Finding the pressure that gives Y2C (R-3m) the wanted lattice parameter c

We seek the pressure at which Y2C (R-3m) attains a lattice parameter c of 17.709 Å to within 0.040 Å, determining it through PET-OMAD-S calculations in UPET. In practice this question can only be addressed at 0, 1.5, 3, 4.5 and 6 GPa, since these are the only settings at which runs are possible.

At 0 GPa, the initial calculation yields 18.243 Å. The result so far was too high, and since pressure usually shortens the lattice parameters, the next run used 1.5 GPa, which gave 17.963 Å.

Linear estimation from the two most recent results places the target near 2.9 GPa. The closest setting on offer is 3 GPa, where the result is 17.730 Å. This value is within the tolerance of the target, so no further runs were needed, and the search was complete after three runs.